Which of the crystals that contain arsenic has the required band gap?

Worked exercise: from a list of 11 crystals that contain arsenic, identify one with a band gap of 1.57 eV, give or take 0.07 eV. The calculations use WC in Quantum ESPRESSO and are done one by one. The crystal structures had been relaxed beforehand with PBE.

The table lists the candidates together with their mean atomic masses, which are already known.

\begin{tabular}{lrr}
\hline
candidate & structure & mean atomic mass (u) \\
\hline
RbAsF6 & R-3 & 34 \\
In3Sb2As & Imm2 & 110 \\
Ga2BAsN4 & Pm & 35 \\
In7As2P5 & R3m & 79 \\
AlIn2AsP2 & P3m1 & 66 \\
BiAsO4 & Cmcm & 58 \\
AlGa2InAs2N2 & P3m1 & 57 \\
NbAsO4 & Cmcm & 39 \\
Al2AsP & Pmc2\_1 & 40 \\
Al5GaSb2As4 & P1 & 62 \\
Ba3Zn2As4 & C2/m & 94 \\
\hline
\end{tabular}

Previous results for crystals that contain arsenic suggest that a higher mean atomic mass generally accompanies a smaller band gap. The choice of candidate is guided by this.

We begin with Al5GaSb2As4, and its band gap is found to be 0.74 eV. Since the value is too low, we choose Al2AsP, with a lower mean atomic mass of 40 u, and obtain 1.57 eV. So this is the crystal we were seeking, and no further candidates need be examined.